### How share of Ni replaced by Ru controls the volume per atom of NiSi2 (fluorite)

Calculations in GPAW 26.7.0 with PBEsol are used here. They should find the share of Ni replaced by Ru at which NiSi2 (fluorite) reaches a volume per atom of 13.983 Å³, within 0.090 Å³. We may pick from 0, 50, 75 and 100 %. No other setting can be run.

The search begins at 100 %, with a result of 14.935 Å³. At the end of the range, the first run gave a value that is too high. That leaves settings on one side only. Next is 50 %, which gives 13.934 Å³. This is within the tolerance. The search ends. Interpolating between the runs, the value would be exactly 13.983 Å³ near 52.4 %.